Finding the strain along [001] under uniaxial stress that gives SiO2 (Fddd) its wanted volume per atom

At which strain along [001] under uniaxial stress does the volume per atom of SiO2 (Fddd) reach 13.912 Å³, within 0.004 Å³? Calculations with PBEsol in VASP 6.6.1 answer this. The available runs use 0, +1.2, +2.4 and +3.6 %, and nothing lies in between.

A first run at 0 % returns 13.857 Å³. So far the value is too low. We know that stretching a crystal usually gives it more volume. This points to +2.4 % as the next setting, and it yields 13.913 Å³. This lies within the tolerance, so the search stops after two runs. Exactly 13.912 Å³ would correspond to about +2.36 %, interpolating between the runs.